Screening crystals that contain hafnium for a given density of states near the Fermi level

This section identifies which of 12 crystals that contain hafnium reaches a density of states near the Fermi level of 0.265 states/eV per atom to within 0.008 states/eV per atom. Each candidate is calculated in turn with vdW-DF2 in SIESTA. All structures used here were relaxed beforehand with PBEsol. Below, each candidate is listed with its known mean atomic mass.

```
candidate   structure  mean atomic mass (u)
Hf2TiN2O       I4/mmm                 74.81
HfC         rock salt                 95.25
HfTiGe2          Amm2                 92.90
ZrHfTi2Si4         Pm                 59.72
HfNbPb2O6      P4/mmm                 78.18
Hf2TiN3          Immm                 74.48
HfCuGe         I4/mmm                104.89
LiHfGe         I4/mmm                 86.02
HfAuGe         I4/mmm                149.36
HfAgGe         I4/mmm                119.66
ZrHfN2           R-3m                 74.43
HfNbSnPbO6      F-43m                 69.33
```

For crystals that contain hafnium, earlier results indicate that the density of states near the Fermi level is mostly lower where the mean atomic mass is higher. This trend guides the search.

The calculation begins with ZrHfN2 and yields 0.316 states/eV per atom. To lower the result, we select LiHfGe, with a higher mean atomic mass of 86.02 u. Its value is 0.357 states/eV per atom. The result for LiHfGe moved away from the target, against the rule of thumb, so the mean atomic mass is not the only factor. The search continues. Since the result exceeds the target, the next candidate has a higher mean atomic mass. This is HfCuGe (104.89 u), which gives 0.265 states/eV per atom. This crystal meets the target, and no further candidates are examined.